The question is which pressure brings the volume per atom of LiFeAgTe2 (C2/m) to 24.10 Å³, within 0.20 Å³. It is answered with PBEsol in VASP. The data set covers 0, 1.5, 3 and 6 GPa and no other settings.

The search begins at 0 GPa, with a result of 25.12 Å³. The last value was too high. It is known that pressure lowers the volume per atom. The next run therefore uses 1.5 GPa, and the result is 24.21 Å³. That is within the tolerance. In total the search took two runs.